## Finding the biaxial strain in the (100) plane that gives ZrTiSi2 (P2_1/m) a target strain normal to the plane

We want to find the biaxial strain in the (100) plane at which ZrTiSi2 (P2_1/m) has a strain normal to the plane of -0.531 %, to within 0.050 %, using PBE in VASP. Runs are only possible at the following settings: -1, -0.5, +0.5 and +1 %.

The first run, at -0.5 %, gives 0.263 %. Our current value is too high. Physics points the way here: a crystal that is stretched in a plane usually gets thinner across it. Following that, we moved to +0.5 % and obtained -0.261 %. A straight line through the last two runs reaches the target at about +1.02 %. The nearest available setting is +1 %, and it gives -0.521 %. With that, the result sits within the tolerance of the target, and the search closes after three runs.